The aim is to find the biaxial strain in the (001) plane that brings the mean nearest-neighbour distance of ZrO2 (P4_2/nmc) to 2.0978 Å, to within 0.0020 Å. Each run is a calculation with CHGNet 0.3.0 in the chgnet package. Calculations are available only at -3.6, -2.4, -1.2 and 0 %.

At -3.6 %, the first calculation gives 2.0610 Å. So far the value is too low. It is known that stretching a crystal usually moves its atoms apart, and this points to -2.4 % as the next setting. The calculation there gives 2.0767 Å.

By a linear estimate from the last two runs, the target lies at about -0.8 %. The closest setting that can be used is -1.2 %, and it gives 2.0900 Å. A straight line through the last two runs reaches the target at about -0.5 %. The nearest available setting is 0 %, which gives 2.0969 Å. The target is reached within the tolerance, and the search finishes here.